The aim is to find which of 8 crystals that contain cobalt has a formation energy of -0.2673 eV/atom, to within 0.0500 eV/atom. The formation energy is calculated for one candidate at a time with PBE in GPAW 26.7.0.

Each candidate's mean nearest-neighbour distance is already known from earlier work and is given in the table below.

```
candidate	structure	mean nearest-neighbour distance (Å)
SrCoO2	P4/mmm	2.1067
TiCoGe2	P4/mmm	2.5845
ScGa5Co	P4/mmm	2.5792
FeCoPd2	Pmm2	2.6303
ScCo3B2	P6/mmm	2.1792
NaCoO2	Pmmn	1.9959
Zr3Co2WSi3	Amm2	2.5244
CoCu	CsCl type	2.4619
```

Candidates are picked using a trend seen in earlier results for crystals that contain cobalt, where a larger mean nearest-neighbour distance mostly goes with a higher formation energy.

First, SrCoO2 is calculated: -1.7679 eV/atom.

This is too low, so a crystal with a larger mean nearest-neighbour distance is tried next: FeCoPd2, whose mean nearest-neighbour distance is 2.6303 Å. It gives 0.0372 eV/atom.

The last two results, joined by a straight line, reach the target at a mean nearest-neighbour distance of approximately 2.5420 Å. The next candidate is therefore Zr3Co2WSi3 (2.5244 Å), giving -0.7428 eV/atom.

A straight line through the last two results puts the target at a mean nearest-neighbour distance of about 2.5890 Å. Of the candidates left, TiCoGe2 comes nearest (2.5845 Å), and it gives -0.2436 eV/atom.

The search is complete after four runs, as this is the crystal sought.